**Pressure as a handle on the band gap of NaNO3 (R-3c)**

We look for the pressure that gives NaNO3 (R-3c) a band gap of 3.584 eV, within 0.008 eV, using r2SCAN calculations in VASP. For this exercise, the available settings are limited to 0, 2.5, 5 and 7.5 GPa.

At 0 GPa, the first run gives 3.561 eV.

Since the starting setting was an extreme one and its result came out too low, the search can only move in one direction. Trying 2.5 GPa gives 3.603 eV. No setting meets the tolerance. The target of 3.584 eV lies between the results for 0 GPa and 2.5 GPa, two neighbouring settings, but neither is close enough. The closer one is 2.5 GPa, with 3.603 eV. A straight line between the two results reaches 3.584 eV at about 1.4 GPa.